### Screening crystals that contain hafnium for a target density

Among 13 crystals that contain hafnium, which one has a density equal to 8.691 g/cm³, to within 0.200 g/cm³? We answer this by calculating the density of candidates in turn, using PET-OMat-S in UPET 0.3.1.

We start from the following table, which gives the known mean atomic mass of each candidate.

```
candidate	structure	mean atomic mass (u)
HfTiS4	P-4m2	59.1
HfS	WC type	105.3
Zr2Hf2CuAu	C2/m	133.3
HfTe	NiAs type	153.0
ZrHf3Se8	P2/m	104.9
HfW	P4/mmm	181.2
Hf3As4	I-43d	119.3
HfTi3C2N2	Pmm2	46.8
ZrHf2TiO8	P-42m	52.0
Y2Zr3Hf2Ti	Fmm2	107.0
SrEuHfSnO6	F-43m	63.3
ZrHfTiVO8	Cmm2	41.4
Hf4Cr2CN	P-3m1	105.5
```

For crystals that contain hafnium, earlier results indicate that the density is mostly higher where the mean atomic mass is higher. We let this steer the search. We begin with Zr2Hf2CuAu, and its density is found to be 11.027 g/cm³. To bring the value down, we move to ZrHf3Se8, whose mean atomic mass of 104.9 u is lower. Its result is 6.848 g/cm³. A linear estimate from the last two results points to a mean atomic mass of roughly 117.4 u. Among those not yet tried, Hf3As4 lies nearest with 119.3 u, and we obtain 10.268 g/cm³. A straight line through the last two results puts the target at a mean atomic mass of about 112.7 u. Of the candidates left, Y2Zr3Hf2Ti (107.0 u) comes nearest, and it gives 7.358 g/cm³. After four runs, the position is as follows. The search rule and the values already obtained place the wanted mean atomic mass between 107.0 u and 119.3 u, yet no remaining candidate lies within those limits. The nearest we came was Y2Zr3Hf2Ti, with 7.358 g/cm³.